**Searching crystals of space group Pm for a wanted formation energy**

I looked for a crystal among 11 crystals of space group Pm with a formation energy of -0.25 eV/atom within 0.02 eV/atom, calculating one candidate at a time with r2SCAN+D3(BJ) in GPAW 26.7.0. The candidates and their known mean atomic masses are as follows.

| candidate | mean atomic mass (u) |
|---|---|
| W3MoTe2SeS5 | 95.2 |
| TaAlSe2S2 | 71.7 |
| Hf2Sn2Se3S5 | 82.6 |
| Ti2Sn2Se3S5 | 60.9 |
| WMo3Te8 | 124.4 |
| Zr2Sn2Se3S5 | 68.1 |
| Nb2W2Se3S5 | 79.2 |
| ZrSnSe2S2 | 72.0 |
| GaIn3Se4 | 91.3 |
| ZrHfMo2S8 | 59.8 |
| TiTeSe2 | 83.4 |

Among crystals of space group Pm, a higher mean atomic mass has mostly gone with a higher formation energy in earlier results. That guided the choice here.

1. The search begins with Nb2W2Se3S5, whose formation energy is -1.00 eV/atom.
2. The result is below the target, so I took WMo3Te8, with a higher mean atomic mass of 124.4 u. It gives -0.26 eV/atom.

This is the crystal I was looking for, so the search ends here.